The mean nearest-neighbour distance of YScAl2N4 (Pmm2) depends on the strain along [100] under uniaxial stress. Target: 2.0662 Å, tolerance 0.0020 Å. Each run is a PBEsol calculation in VASP 6.6.1. Results can be obtained only for -4.5, -3, -1.5 and 0 %.

First run, at 0 %: 2.0987 Å. The value so far is too high. Since stretching a crystal usually moves its atoms apart, the next setting is -1.5 %. It gives 2.0826 Å.

A linear estimate puts the target near -3.0 %. The run at -3 %, the nearest available, gives 2.0667 Å. The result is close enough to 2.0662 Å. The search ends here, after three runs.

Run log, in chronological order:

\begin{tabular}{lr}
\hline
strain (\%) & mean nearest-neighbour distance (Å) \\
\hline
0 & 2.0987 \\
-1.5 & 2.0826 \\
-3 & 2.0667 \\
\hline
\end{tabular}